### Search of crystals with the half-Heusler structure for a target minimum optical phonon frequency

Among 8 crystals with the half-Heusler structure, one with a minimum optical phonon frequency of 210 cm⁻¹, within 7 cm⁻¹, is sought. Calculations use LDA in CP2K, one candidate per run.

Bulk modulus for each candidate, from earlier calculations:

<table>
<tr><th>candidate</th><th>bulk modulus (GPa)</th></tr>
<tr><td>CsKS</td><td>21.25</td></tr>
<tr><td>CsKTe</td><td>14.80</td></tr>
<tr><td>TiCoAs</td><td>193.81</td></tr>
<tr><td>ZrCoAs</td><td>177.55</td></tr>
<tr><td>TiNiGe</td><td>175.49</td></tr>
<tr><td>MnCoS</td><td>177.93</td></tr>
<tr><td>TiNiSi</td><td>186.38</td></tr>
<tr><td>InNiSb</td><td>104.82</td></tr>
</table>

Among crystals with the half-Heusler structure, bulk modulus and minimum optical phonon frequency mostly rise together in earlier results: a higher bulk modulus goes with a higher minimum optical phonon frequency. The search uses this.

The first candidate is TiCoAs, with a minimum optical phonon frequency of 266 cm⁻¹.

The result is above the target, so the next candidate has a lower bulk modulus: TiNiGe, at 175.49 GPa. It gives 251 cm⁻¹.

By a linear estimate from the last two results, the target lies at a bulk modulus near 125.42 GPa. InNiSb, at 104.82 GPa, is the closest remaining candidate and gives 141 cm⁻¹.

The bulk modulus window set by the results and the search rule, 104.82 GPa to 175.49 GPa, contains no untried candidate, so the search ends without a match. The closest result was for TiNiGe, which gave 251 cm⁻¹.